Finding the strain along [11-20] under uniaxial stress that gives WMoSe3S (P3m1) a chosen uniaxial stress

The task is to find the strain along [11-20] under uniaxial stress at which WMoSe3S (P3m1) has a uniaxial stress of 1.38 GPa. A deviation of 0.30 GPa is allowed. Each run uses PBE+D3(BJ) in VASP. The runs are limited to -1.6, -0.8, +0.8 and +1.6 %.

The first setting tried is -1.6 %. It yields -3.34 GPa. The result so far is too low. We know that more stretching needs more tensile stress. So the next run uses -0.8 %. It gives -1.61 GPa.

The last two runs give a linear estimate of about +0.58 %. The nearest available setting is +0.8 %. There we get 1.50 GPa. 1.50 GPa at +0.8 % is within the tolerance. The search is complete after three runs.